Out of 13 films with (010) faces, which one has a minimum direct gap of 2.192 eV, within 0.080 eV? We calculate minimum direct gap one candidate at a time with PBEsol in Quantum ESPRESSO.

Earlier calculations give us the mean nearest-neighbour distance for each candidate, listed here:

| candidate | crystal structure | film | mean nearest-neighbour distance (Å) |
|---|---|---|---|
| ScAlGaN3(010) | Imm2 | 8.7 Å | 2.071 |
| Sc2GeTe2Se2(010) | Imm2 | 5.7 Å | 2.655 |
| Cd3SeS2(010) | Imm2 | 18.8 Å | 2.518 |
| YScN2(010) | C2/m | 6.6 Å | 2.116 |
| SrSO3(010) | P2_1/m | 10.5 Å | 1.734 |
| AlIn2P3(010) | Cc | 18.2 Å | 2.414 |
| TaNbO5(010) | Cm | 3.8 Å | 1.852 |
| InBr(010) | Cmcm | 6.0 Å | 2.972 |
| SrCa3O4(010) | C2/m | 6.9 Å | 2.233 |
| Sc3InN4(010) | C2/m | 6.4 Å | 2.076 |
| LiYO2(010) | P2_1/c | 15.2 Å | 1.968 |
| AlInO3(010) | Cc | 6.1 Å | 1.786 |
| MgZn2Te2Se(010) | Imm2 | 8.6 Å | 2.541 |

Here's a helpful pattern: among films with (010) faces, the mean nearest-neighbour distance and the minimum direct gap tend to move in opposite directions. A larger mean nearest-neighbour distance mostly means a smaller minimum direct gap.

Our first calculation is for MgZn2Te2Se(010), and it gives 1.497 eV. Since the result is below the target, we pick SrCa3O4(010) with its smaller mean nearest-neighbour distance of 2.233 Å. That gives 2.201 eV. So the search stops here: this crystal is the one, found after two runs.